Biaxial strain in the (001) plane required for a given volume per atom of YBiSbBrO4 (I4/mmm)

This section determines the biaxial strain in the (001) plane for which the volume per atom of YBiSbBrO4 (I4/mmm) is 16.285 Å³ within 0.030 Å³. All runs use PBEsol in VASP 6.6.1. Runs are available at -0.75, 0, +0.75 and +1.5 % and at no intermediate or further settings.

The first calculation is done at 0 % and gives 16.334 Å³.

Because stretching a crystal usually gives it more volume, a value that is too high indicates which side to search. The next setting was -0.75 %, and the result was 16.197 Å³. The search ends without a setting that fits. Between -0.75 % and 0 %, two neighbouring settings, the result passes 16.285 Å³, yet neither is close enough. The best is 0 % at 16.334 Å³. Interpolating linearly gives about -0.27 % for the target.